Search for a given Grüneisen parameter among crystals of space group C2/m

The aim is to identify, among 11 crystals of space group C2/m, a crystal whose Grüneisen parameter is 1.43 within 0.03. Calculations with PET-OMAD-S in UPET are performed on one candidate at a time. For each candidate the bulk modulus is known from prior calculations, as set out below.

```
candidate   bulk modulus (GPa)
YTlTeS                   39.46
AlIn2Cu3O6              146.80
BaSr3Li4P4               43.03
Al2InCu3O6              161.00
Lu2Si2O7                141.06
ScGa2Cu3O6              153.93
SrCaCd4P4                55.82
Ga2O3                   165.26
Ca6AsP2I3                32.25
CsK2La3S6                38.42
TaAs2                   134.60
```

Earlier results for crystals of space group C2/m show that those with a higher bulk modulus mostly have a smaller Grüneisen parameter, and this tendency guides the choice of candidates. Starting with ScGa2Cu3O6, the calculated Grüneisen parameter amounts to 0.79. As the result is too low, SrCaCd4P4 is chosen next, its bulk modulus of 55.82 GPa being lower. It produces 1.44. With this value the search is complete, as this crystal meets the requirement.